We look among 11 crystals that contain strontium for one with a volume per atom of 14.21 Å³, within 0.70 Å³. The candidates are calculated one after the other with PBE, using SIESTA. For each candidate we already know the mean atomic mass, as listed below.

```
candidate	mean atomic mass (u)
Cs2SrSnCl6 (P4/mmm)	68.5
BaSr2Ti3O9 (P4/mmm)	40.0
Sr2AlCdBi4 (I-4m2)	143.8
Sr2MgBiO6 (Fm-3m)	50.5
SrPtSb (P-6m2)	134.8
Sr2RhS2O2 (I4/mmm)	53.5
SrMg2 (Cmcm)	45.4
SrF2 (Pnma)	41.9
SrCoSO2 (P4/mmm)	42.1
Sr2PtS2O2 (Imm2)	66.6
SrMg2 (cubic Laves)	45.4
```

Among crystals that contain strontium, a higher mean atomic mass has mostly gone together with a larger volume per atom in earlier results, and this is used to choose among the candidates.

1. The search begins with Sr2AlCdBi4, for which the calculation gives 31.17 Å³.
2. As the result lies above the target, the next choice is Cs2SrSnCl6, with a lower mean atomic mass of 68.5 u. It gives 36.71 Å³.
3. The result for Cs2SrSnCl6 runs against the expected tendency and moves away from the target. Other things besides mean atomic mass must play a part, so the search continues. As the result lies above the target, the next choice is BaSr2Ti3O9, with a lower mean atomic mass of 40.0 u. It gives 12.46 Å³.
4. Assuming a straight line through the last two results gives an estimated mean atomic mass of 42.1 u. Of the candidates still open, SrCoSO2, with 42.1 u, is closest. It gives 14.69 Å³.

This crystal is therefore the one we were looking for, and no further candidates need checking.